Among 13 bismuth-doped crystals that contain selenium, we look for one with a maximum gap near the Fermi level of 1.63 eV, within 0.03 eV. The maximum gap near the Fermi level is calculated for one candidate at a time with r2SCAN+rVV10 in the unnamed plane-wave code. The table below gives the change in volume per atom for each candidate, taken from earlier calculations.

| candidate | crystal structure | defect | change in volume (%) |
|---|---|---|---|
| Ge7SnSe8 | Cm | Bi-doped, cell of 32 atoms | 0.8 |
| Ge3SnSe3S | Pm | Bi-doped, cell of 32 atoms | 0.8 |
| Sb2TeSe2 | R3m | Bi-doped, cell of 35 atoms | 0.6 |
| Zn3Al2Se6 | R3 | Bi-doped, cell of 44 atoms | 1.5 |
| Sb2Te2Se | R-3m | Bi-doped, cell of 35 atoms | 0.5 |
| WMoSe2S2 | P-6m2 | Bi-doped, cell of 24 atoms | 3.4 |
| Ge4TeSeS2 | Pm | Bi-doped, cell of 32 atoms | 0.3 |
| Ge2Sb4Te7Se | Cm | Bi-doped, cell of 28 atoms | 0.6 |
| GeSe2 | I-42d | Bi-doped, cell of 48 atoms | 0.5 |
| GeSe | Pnma | Bi-doped, cell of 32 atoms | 0.8 |
| Pb7Se2S5 | P-1 | Bi-doped, cell of 28 atoms | -0.2 |
| Ge4TeSe2S | Pm | Bi-doped, cell of 32 atoms | 0.3 |
| Pb3SeS2 | I4/mmm | Bi-doped, cell of 30 atoms | 1.0 |

Earlier results for bismuth-doped crystals that contain selenium show that those with a larger change in volume per atom mostly have a larger maximum gap near the Fermi level as well. This trend guides the choice among the candidates.

For Bi-doped Ge7SnSe8, tried first, the maximum gap near the Fermi level is 0.73 eV.

The last result lies below the target, which calls for a larger change in volume per atom. The candidate Bi-doped Zn3Al2Se6, at 1.5 %, yields 1.64 eV.

The target of 1.63 eV has now been reached closely enough, and this crystal ends the search after two runs.